## Screening crystals that contain lanthanum for a chosen density

The question is which of 10 crystals that contain lanthanum has a density of 8.7 g/cm³. A tolerance of 0.3 g/cm³ is allowed. Each candidate is calculated one at a time with PBEsol in VASP. We already know the mean atomic mass of every candidate. The table lists these values.

| candidate | mean atomic mass (u) |
|---|---|
| La2CrO6 (I-42m) | 47.3 |
| La2TiAlS6 (P4/mmm) | 54.5 |
| LaOs3Si2 (P6/mmm) | 127.6 |
| LaMgAlO4 (Aem2) | 36.3 |
| LaSc3Se6 (Imm2) | 74.8 |
| LaSm (R-3m) | 144.6 |
| La2Sb (I4/mmm) | 133.2 |
| La2Hg (P6_3/mmc) | 159.5 |
| LaHg2 (P6/mmm) | 180.0 |
| LaPt2Si2 (I4/mmm) | 117.0 |

Earlier results for crystals that contain lanthanum show a pattern. Those with a higher mean atomic mass mostly have a higher density. This guides the choice.

We start with LaHg2. The result is 11.9 g/cm³. The value is too high. We choose La2Sb, whose mean atomic mass is lower, at 133.2 u. It returns 7.0 g/cm³. The linear estimate from the last two results is a mean atomic mass of about 149.4 u. The closest remaining candidate is LaSm, with 144.6 u. Its result is 7.2 g/cm³. The result lies below the target. So we move to a higher mean atomic mass. La2Hg, with 159.5 u, gives 8.9 g/cm³. This crystal meets the target of 8.7 g/cm³. The search stops here.